**The biaxial strain in the (100) plane needed for a given minimum direct gap of AlIn2N3 (Cmc2_1)**

Here I looked for the biaxial strain in the (100) plane that gives AlIn2N3 (Cmc2_1) a minimum direct gap of 0.992 eV, allowing a deviation of 0.005 eV. All runs used PW91 in VASP. Keep in mind that we can only run the calculations at -2.4, -1.6, -0.8 and 0 %, so the answer has to be one of those settings.

Starting at -1.6 %, the value is 0.965 eV. That lies below the target, and from one run there is no way to know the right direction. So I checked -2.4 %, and it gives 0.990 eV. That is close enough to 0.992 eV, so no further runs were needed.